The pressure is sought at which the minimum direct gap of CaHf2PbO6 (Amm2) comes to 3.655 eV, to within 0.020 eV. Runs use r2SCAN with VASP 6.6.1. The answer is limited to the computed settings, which are 0, 2.5, 5 and 10 GPa.

The search begins at 0 GPa with a result of 3.853 eV. Because the first run, at the end of the range, gave too high a value, all remaining candidates lie on one side. The next is 5 GPa, with a result of 3.643 eV. With this run the target of 3.655 eV is reached within the tolerance, after two runs in all.